Selection of a crystal by band gap from crystals of 5 elements

Calculations with LDA in GPAW were made for one candidate after another, to find among 8 crystals of 5 elements one with a band gap of 0.9 eV within 0.1 eV.

Earlier calculations had already given the mean nearest-neighbour distance of every candidate. These values were as follows.

| candidate | mean nearest-neighbour distance (Å) |
|---|---|
| MgSc2ZnAl2O8 (Imm2) | 1.9408 |
| HfSiGeSnO8 (P-1) | 1.8545 |
| Cd2Hg3PbSe3S3 (P31m) | 2.5541 |
| Al2In4B2Sb7As (Amm2) | 2.4394 |
| Zn3Al3As2PS3 (Cm) | 2.3206 |
| Zn8Cd2TeSe4S5 (Pm) | 2.3521 |
| Ti4TaNbAl9Mo (Pmmm) | 2.7538 |
| Ba3Sr3SnPbO2 (P-4m2) | 2.7903 |

Since earlier results for crystals of 5 elements had mostly paired a larger mean nearest-neighbour distance with a smaller band gap, this relation was used to pick the next candidate.

The search started with Al2In4B2Sb7As, for which the result was 0.0 eV. A result that low called for a smaller mean nearest-neighbour distance. The next candidate, Zn3Al3As2PS3, with a mean nearest-neighbour distance of 2.3206 Å, gave 1.4 eV. A straight line through the last two results put the target at a mean nearest-neighbour distance of about 2.3630 Å. Of the remaining candidates, Zn8Cd2TeSe4S5 (2.3521 Å) came nearest and gave 0.9 eV. This crystal was the one sought, and no further candidates were examined.